We search 11 crystals of space group Imm2 for a minimum direct gap of 1.291 eV. The tolerance is 0.100 eV. Candidates are calculated one at a time with PBE in SIESTA. The atomic positions and cells had already been relaxed with r2SCAN.

Each candidate's mean atomic mass is known in advance, as follows:

| candidate | mean atomic mass (u) |
|---|---|
| YSc2In2N5 | 48 |
| Sc2Al2Ga2InN7 | 35 |
| La2Sc2Ga2InN7 | 51 |
| Hf2Al3C2N3 | 50 |
| Y2Sc2Ga2InN7 | 44 |
| NaLaZr2O6 | 44 |
| Zr2Pb4Sb2O13 | 70 |
| Si2SnPbO8 | 43 |
| In3AsP2 | 80 |
| Si2SnCO8 | 26 |
| LaScAl2O6 | 33 |

We know something from earlier results. In crystals of space group Imm2, the minimum direct gap is mostly smaller when the mean atomic mass is higher. The search uses this.

We calculate Y2Sc2Ga2InN7 first. Its minimum direct gap is 1.137 eV.

Too low. The next choice is Si2SnPbO8, whose mean atomic mass is lower, at 43 u. Its result is 1.165 eV.

We are below the target. We pick a crystal with a lower mean atomic mass. That is Sc2Al2Ga2InN7, with 35 u, and it gives 1.474 eV.

The search ends here without a match. From the results so far and the rule that guided the search, the wanted crystal should have a mean atomic mass between 35 u and 43 u. None of the untried candidates has a mean atomic mass in that range. The closest result was that of Si2SnPbO8, at 1.165 eV.